# Crystals of space group P3m1: a search on effective electron mass

There are 10 crystals of space group P3m1 to choose from. We want one whose effective electron mass is 0.38 mₑ, to within 0.01 mₑ. The effective electron mass is calculated for each candidate in turn, with VASP at the PBEsol level.

Earlier calculations give the minimum direct gap of each candidate. The table below lists them.

\begin{tabular}{lr}
\hline
candidate & minimum direct gap (eV) \\
\hline
ZnCd5Se4S2 & 0.581 \\
Mg5HgTeSe5 & 0.543 \\
ScGaO3 & 2.720 \\
Mg4Te3Se & 1.933 \\
ZnSiN2 & 0.718 \\
Y6AlGaN8 & 1.099 \\
Na2LiBr2Cl & 4.281 \\
Zn6Se5S & 1.302 \\
MgZnHg2S4 & 0.231 \\
CaMgO2 & 2.878 \\
\hline
\end{tabular}

Among crystals of space group P3m1, a larger minimum direct gap mostly goes with a larger effective electron mass. This comes from earlier results. It helps us pick the next candidate. We start with CaMgO2. The result is 0.47 mₑ. This is too high. So we pick a crystal with a smaller minimum direct gap: Mg4Te3Se, at 1.933 eV. It gives 0.20 mₑ. A linear estimate from the last two points suggests a minimum direct gap near 2.563 eV. The closest remaining crystal is ScGaO3, at 2.720 eV. The result is 0.38 mₑ. This crystal matches the target within the tolerance. The search is done.